Question: at which pressure does the band gap of HfGeO4 (I4_1/a) come to 4.55 eV, within 0.02 eV? I answer it with LDA calculations in GPAW 26.7.0. All structures had been relaxed with r2SCAN first. I have no settings other than 0, 5, 10 and 20 GPa to work with.

Starting point 0 GPa. Result: 4.16 eV.

Since the first run sat at an extreme setting and gave too low a value, only one direction is left to search. The next run used 10 GPa. It gave 4.38 eV.

From a straight line through the last two runs: about 17.7 GPa. Next run at 20 GPa, the closest I can use. Result: 4.56 eV.

That is within the tolerance, so I stop here.